### What share of S replaced by P gives LaS (rock salt) the density of states near the Fermi level we are after

The question was at which share of S replaced by P the density of states near the Fermi level of LaS (rock salt) reaches 0.260 states/eV per atom, to within 0.020 states/eV per atom. I've tried to answer it with PBE calculations in SIESTA. The calculations can only be run at 0, 25, 50 and 75 %.

At 0 %, the starting point, the result was 0.562 states/eV per atom.

The first run used a setting at one end of the range, and its result was too high. That leaves only the settings on one side, so I tried 25 % next, which gave 0.468 states/eV per atom.

A straight line through the last two runs reaches the target at about 80 %. The nearest available setting is 75 %, which gave 0.259 states/eV per atom.

That falls within the tolerance, so no further runs were needed.

All the runs are set out below in chronological order.

| share replaced (%) | DOS within 0.4 eV of the Fermi level (states/eV per atom) |
|---|---|
| 0 | 0.562 |
| 25 | 0.468 |
| 75 | 0.259 |